## Screening crystals that contain tantalum for a given density of states near the Fermi level

Target: density of states near the Fermi level = 0.54 states/eV per atom ± 0.01 states/eV per atom. Candidates: 9 crystals that contain tantalum. Method: PBE in GPAW 26.7.0, one candidate per run. All calculations use structures previously relaxed with r2SCAN. For every candidate the mean atomic mass is available in advance:

```
candidate,structure,mean atomic mass (u)
TaNb3C4,Pmmm,63.46
Ta2I,C2/m,162.93
HfTaSi2,R-3m,103.90
ZrTaNb2N4,P3m1,64.25
TaWSi4,Cmmm,79.52
TiTaSi2Ge2,F222,71.71
TaW2N3,P-6m2,98.44
Sr2TaBiO6,P4/mmm,66.12
TaWSiC,Pmm2,101.22
```

Rule from earlier results, limited to crystals that contain tantalum: a higher mean atomic mass mostly goes with a higher density of states near the Fermi level. This rule guides the choice.

The first run, on TaNb3C4, yields 0.35 states/eV per atom. The value is below the target, which calls for a higher mean atomic mass. TaWSi4, at 79.52 u, gives 0.24 states/eV per atom. The result for TaWSi4 moved away from the target, contrary to the rule of thumb, so the mean atomic mass does not determine the outcome alone. The search continues. Since the value lies below the target, HfTaSi2 is chosen for its higher mean atomic mass of 103.90 u. It yields 0.54 states/eV per atom. With this result the crystal matches the target of 0.54 states/eV per atom within the tolerance, and the search stops.